For 12 crystals that contain selenium, the aim was to find one with a minimum direct gap of 0.381 eV, within 0.080 eV. The minimum direct gap was obtained one candidate at a time, with HSE03 in VASP. The crystal structures had been relaxed with PBE before these calculations were made. For each candidate, the mean atomic mass, which was known beforehand, is given in the following table.

\begin{tabular}{lr}
\hline
candidate & mean atomic mass (u) \\
\hline
Be2HgTe2Se (I-4m2) & 92.1 \\
Sn2PbTe2Se (P-3m1) & 129.8 \\
Pb3TeSe2 (Immm) & 151.2 \\
Au4SeS (Amm2) & 149.8 \\
MgCd2Se2S (Imm2) & 73.2 \\
GeSn2Te2Se (P-3m1) & 107.4 \\
TaBiSe4 (I4\_1/a) & 117.6 \\
Mg2Cd2SeS3 (Cmmm) & 56.1 \\
Sc2GeTe2Se2 (Imm2) & 82.2 \\
BeSe (wurtzite) & 44.0 \\
K5NaSe3 (P-62m) & 50.6 \\
AlAgSeS (Cc) & 61.5 \\
\hline
\end{tabular}

The candidates were chosen with the help of earlier results for crystals that contain selenium, in which a higher mean atomic mass mostly goes together with a smaller minimum direct gap.

A value of 0.890 eV was obtained for Sc2GeTe2Se2, the first candidate. To bring the result down, Be2HgTe2Se was taken next, as its mean atomic mass of 92.1 u is higher. It gave 1.229 eV. The rule of thumb did not hold for Be2HgTe2Se: its result lies further from the target. So more than the mean atomic mass counts, and further candidates were calculated. To bring the result down, TaBiSe4 was taken next, as its mean atomic mass of 117.6 u is higher. It gave 0.883 eV. The result exceeded the target, and Sn2PbTe2Se, whose mean atomic mass was 129.8 u, was chosen for its higher mean atomic mass. It gave 0.343 eV. With this value the target of 0.381 eV is reached within the tolerance, and this crystal was taken as the answer after four runs.